Using CP2K with LDA, we look for the biaxial strain in the (0001) plane at which the volume per atom of AlGa3O6 (R3) comes to 9.240 Å³, to within 0.020 Å³. At settings other than -1, 0, +1 and +2 %, no runs can be done.

Starting at +2 % yields 9.486 Å³.

It is known that stretching a crystal usually gives it more volume. With the current value too high, that points to +1 %, and the run there gives 9.365 Å³.

A straight line through the last two runs reaches the target at about 0.0 %. The nearest available setting, 0 %, gives 9.245 Å³.

The target of 9.240 Å³ is met within the tolerance, and the search is complete after three runs.

For reference, every run from the steps above is collected here, in order.

\begin{tabular}{lr}
\hline
strain (\%) & volume per atom (Å³) \\
\hline
2 & 9.486 \\
1 & 9.365 \\
0 & 9.245 \\
\hline
\end{tabular}